Which of the crystals that contain oxygen has the wanted minimum direct gap?

Using MN12-SX in VASP, we calculate the minimum direct gap of 9 crystals that contain oxygen one at a time until one comes to 5.35 eV, within 0.10 eV. The geometries were not relaxed in this step, but earlier with HSE06.

The mean atomic mass of each candidate is already known and is listed below.

| candidate | structure | mean atomic mass (u) |
|---|---|---|
| Bi2TeO2 | I4/mmm | 115.5 |
| WO3 | ReO3 type | 58.0 |
| LaAuO2 | Pnnm | 92.0 |
| Sc3Al3WO12 | R3 | 31.1 |
| SrCaO2 | P4/mmm | 39.9 |
| SrCdO2 | P4/mmm | 58.0 |
| SrMgO2 | P4/mmm | 36.0 |
| BaSrO2 | P4/mmm | 64.2 |
| Sc3Ga3WO12 | R3 | 37.9 |

Within crystals that contain oxygen, earlier results show the mean atomic masses and minimum direct gaps mostly moving in opposite directions, with a higher mean atomic mass usually meaning a smaller minimum direct gap. This is what guides our choice.

1. LaAuO2 goes first, with a minimum direct gap of 3.45 eV.
2. The value is too low. WO3 has a lower mean atomic mass, namely 58.0 u, so it comes next, giving 3.14 eV.
3. For WO3 the result moved the wrong way, against the rule of thumb, which shows that the mean atomic mass does not settle everything. The search continues. To bring the result up, we choose Sc3Al3WO12, whose mean atomic mass is lower at 31.1 u. The calculation gives 5.34 eV.

With this result inside the tolerance, the search has found its crystal after three runs.